For CaS (rock salt), the pressure that gives a band gap of 2.34 eV within 0.01 eV is determined with PBE, using the unnamed code. Only the settings -2, -1, 0, 0.3, 0.7, 1.5, 3, 5, 7.5 and 10 GPa are available for runs.

The first run, at 0 GPa, gives 2.38 eV. This is too high, and one run does not show which way to go, so a second run is made at 3 GPa. It gives 2.27 eV.

A straight line through the last two runs reaches the target at about 1.09 GPa. The nearest available setting, 0.7 GPa, gives 2.36 eV. A linear estimate from the last two runs places the target at about 1.21 GPa. The run is made at 1.5 GPa, the nearest available setting, and gives 2.33 eV. This is within the tolerance, and the search ends after four runs.